Here's the question: at which strain along [010] under uniaxial stress does the volume per atom of Ga3P2N (Cc) reach 17.128 Å³, to within 0.010 Å³? We answer it with PBE calculations in Quantum ESPRESSO 7.5. Our options for the calculation are -2.4, -1.6, -0.8 and 0 %. Any answer has to be one of these.

Our first run is at 0 %, and it returns 17.342 Å³. Here is the reasoning. The value is too high, and stretching a crystal usually gives it more volume. Following that, we pick −0.8 % and get 17.270 Å³. A linear estimate from the last two runs points to about −2.38 %. Taking the nearest available setting, −2.4 %, we get 17.121 Å³. Here the result is inside the tolerance, and the search is done after three runs.

Now lining up the runs in the order they were made gives the following table.

\begin{tabular}{lr}
\hline
strain (\%) & volume per atom (Å³) \\
\hline
0 & 17.342 \\
-0.8 & 17.270 \\
-2.4 & 17.121 \\
\hline
\end{tabular}